Finding the biaxial strain in the (010) plane that gives WMo (Cmmm) a target mean nearest-neighbour distance

The aim is to find the biaxial strain in the (010) plane at which WMo (Cmmm) has a mean nearest-neighbour distance of 2.7366 Å, to within 0.0010 Å. Calculations use PBE in CP2K. The available settings are 0, +1.5, +3 and +4.5 %. No other settings can be run.

The search begins at +3 %, which gives 2.7291 Å. This is too low. One run does not show which way to go, so a second run is made at +4.5 %. It gives 2.7209 Å.

Drawing a straight line through the last two results gives about +1.6 %. At +1.5 %, the nearest setting, the result is 2.7359 Å. That is close enough to 2.7366 Å. No further runs are needed.